Determination of the thickness of a film with (11-20) faces at which AlH3 (R-3c) reaches a specified minimum direct gap

The aim is to determine the thickness of a film with (11-20) faces for which AlH3 (R-3c) attains a minimum direct gap of 2.084 eV, within a tolerance of 0.050 eV. The calculations are carried out in Quantum ESPRESSO 7.5 with PBE. Calculations are available only at the following settings: 4.5, 6.7, 9 and 11.2 Å.

A first calculation at 9 Å returns 2.257 eV.

Being too high, this value calls for a second run, since the direction cannot be inferred from one point. At 11.2 Å the result is 2.065 eV.

This lies within the tolerance around the target of 2.084 eV, and the search ends after two runs.